Finding the pressure that gives PbS (rock salt) a chosen shortest interatomic distance

Using PBEsol in the unnamed code, we look for the pressure that gives PbS (rock salt) a shortest interatomic distance of 2.970 Å, within 0.004 Å. We are restricted to the settings -2, -1, 0, 0.7, 1.5 and 3 GPa, since these are the only ones for which calculations can be run.

At 0 GPa, the starting point, the result is 2.951 Å. The value so far is too low. Since pressure usually brings the atoms closer together, the next setting lies on the side that corrects this, and it is -1 GPa. It gives 2.969 Å. The result meets the target of 2.970 Å within the tolerance, which ends the search after two runs.